Among 11 crystals that contain yttrium, the aim was to find one with an effective electron mass of 1.017 mₑ within 0.030 mₑ. The effective electron mass was calculated for one candidate at a time with PBEsol in VASP. Previously calculated values of the band gap for the candidates are summarised below.

```json
[
  {"candidate": "YScC3N6", "structure": "Cm", "band gap (eV)": 2.0},
  {"candidate": "YInSi2O7", "structure": "C2", "band gap (eV)": 3.6},
  {"candidate": "LaYSc2O6", "structure": "I-42m", "band gap (eV)": 3.2},
  {"candidate": "LaY2ScO6", "structure": "Cm", "band gap (eV)": 3.7},
  {"candidate": "LaLuY2O6", "structure": "Pm", "band gap (eV)": 4.0},
  {"candidate": "NaYZr2O6", "structure": "Pmm2", "band gap (eV)": 3.5},
  {"candidate": "YGa2N3", "structure": "I-4m2", "band gap (eV)": 1.1},
  {"candidate": "YScAl2O6", "structure": "Fm-3m", "band gap (eV)": 1.7},
  {"candidate": "Y2ScInN4", "structure": "P4mm", "band gap (eV)": 0.3},
  {"candidate": "YGaCu2O4", "structure": "Imm2", "band gap (eV)": 1.2},
  {"candidate": "Y3GaO6", "structure": "Cmc2_1", "band gap (eV)": 3.7}
]
```

The choice was guided by earlier results for crystals that contain yttrium, in which a larger band gap mostly went with a larger effective electron mass. The first candidate was Y2ScInN4, for which the effective electron mass came out as 0.208 mₑ. The next candidate, YInSi2O7, was chosen for its larger band gap of 3.6 eV, because the previous value was too low. It gave 0.461 mₑ. The value was below the target. A crystal with a larger band gap, LaLuY2O6 at 4.0 eV, was calculated next and yielded 1.103 mₑ. As the last result was too high, the search moved to a smaller band gap and took LaY2ScO6 (3.7 eV), giving 1.030 mₑ. This crystal met the requirement, and the search ended after four runs.